At which biaxial strain in the (0001) plane does the mean nearest-neighbour distance of GdYO2 (R3m) reach 2.276 Å, within 0.002 Å? Calculations with PBE in VASP answer this. Runs can only be done at -2, -1, 0, +1 and +2 %. Nothing in between is available.

The search begins at −2 %, with a result of 2.268 Å. We know that stretching a crystal usually moves its atoms apart. With the value so far too low, the next setting to try is 0 %. It gives 2.286 Å. The linear estimate from the last two runs puts the target near −1.1 %. We run at −1 %, the closest setting, and obtain 2.277 Å. This meets the tolerance, which ends the search after three runs.

Each run described in this section is given in the table, ordered by when it was made.

| strain (%) | mean nearest-neighbour distance (Å) |
|---|---|
| −2 | 2.268 |
| 0 | 2.286 |
| −1 | 2.277 |